The band gap of Sb2Te2S (Cm) was to be brought to 0.454 eV, within 0.020 eV, by choice of the pressure. The runs used r2SCAN+D3(BJ) in GPAW. No runs were possible between or beyond the listed settings, which were 0, 1.5, 3 and 4.5 GPa.

The first run, at 0 GPa, gave 0.594 eV. With the first run already at the end of the available settings and its result too high, only one side was left to search. The run at 3 GPa followed and gave 0.364 eV. From the last two runs, a linear estimate pointed to about 1.8 GPa. At 1.5 GPa, the nearest setting available, the result was 0.460 eV. The result fell within the tolerance, and no further runs were needed.

Each run described above appears below, in the order in which it was made.

```
pressure (GPa),band gap (eV)
0,0.594
3,0.364
1.5,0.460
```